I search for the share of S replaced by Se that gives CuS2 (Pnnm) a lattice parameter c of 3.70 Å (tolerance 0.01 Å), calculating with PBE in VASP. Runs are possible at 0, 25, 50, 75 and 100 % only, so I have to work with those points.

Run 1, at 0 %, gives 3.63 Å.
With the first run at an end of the range and its value too low, only settings on one side remain. I tried 50 % and got 3.70 Å.
That is inside the tolerance, and I need no further runs.